### Control of density in LaAlO3 (cubic perovskite) by strain along [110] under uniaxial stress

This memo describes a search for the strain along [110] under uniaxial stress at which LaAlO3 (cubic perovskite) has a density of 6.708 g/cm³, with a tolerance of 0.010 g/cm³. The calculations use r2SCAN+D3(BJ) in the unnamed plane-wave code. Only the following settings can be evaluated: -3, -1.5, 0, +1.5 and +3 %.

An initial run is made at 0 % and gives 6.597 g/cm³. At this stage the result is too low. It is known that stretching a crystal usually lowers its density. The search therefore moves to -1.5 %, where the value is 6.654 g/cm³. A straight line through the last two runs reaches the target at about -2.9 %. The nearest available setting is -3 %, which gives 6.710 g/cm³. This satisfies the tolerance, and the search is concluded.

The runs described above are listed below in the order in which they were made.

\begin{tabular}{lr}
\hline
strain (\%) & density (g/cm³) \\
\hline
0 & 6.597 \\
-1.5 & 6.654 \\
-3 & 6.710 \\
\hline
\end{tabular}